Out of 13 films that contain zinc, one with an ionisation energy of 6.607 eV is wanted, within 0.100 eV. The ionisation energy of each candidate is calculated separately, with PBEsol in VASP 6.6.1. Earlier calculations give the band gap of each candidate, as listed below.

| candidate | crystal structure | film | band gap (eV) |
|---|---|---|---|
| ZnCdTeSe(11-20) | R3m | 8.6 Å | 1.480 |
| Zn3Hg2S5(11-20) | R3m | 3.9 Å | 2.042 |
| ZnSnO3(001) | C2/m | 22.6 Å | 1.679 |
| Zn5Te3Se2(11-20) | R3m | 8.4 Å | 1.742 |
| ZrZnO3(11-20) | R3c | 5.3 Å | 2.919 |
| ZnSe(110) | – | 12 Å, Se at the surface | 1.705 |
| Zn6As3BrCl2(10-10) | P31m | 18.5 Å | 0.207 |
| ZnCd2SeS2(100) | I-4m2 | 4.1 Å | 1.962 |
| MgZnO2(010) | Cm | 8.2 Å | 2.058 |
| ZnCd2S3(100) | C2 | 6.0 Å | 1.949 |
| Mg2Zn2SeS3(11-20) | P3m1 | 9.8 Å | 2.498 |
| NaZnAs(100) | P4/nmm | 10.3 Å | 0.175 |
| Sr4MgZnN4(100) | Cmmm | 5.4 Å | 0.216 |

For films that contain zinc, earlier results indicate that the ionisation energy is mostly higher where the band gap is larger. The choice of candidates follows this trend.

1. The search begins with ZnCd2S3(100). Its ionisation energy is 5.947 eV.
2. This is too low, so the next candidate has a larger band gap: Mg2Zn2SeS3(11-20), whose band gap is 2.498 eV. It gives 5.946 eV.
3. Contrary to the rule of thumb, Mg2Zn2SeS3(11-20) moved the result further from the target. This shows that the band gap is not all that matters. We continue. Since the value is too low, the next choice is ZrZnO3(11-20), with a larger band gap of 2.919 eV. The result is 6.634 eV.

This crystal meets the requirement, and the search ends here.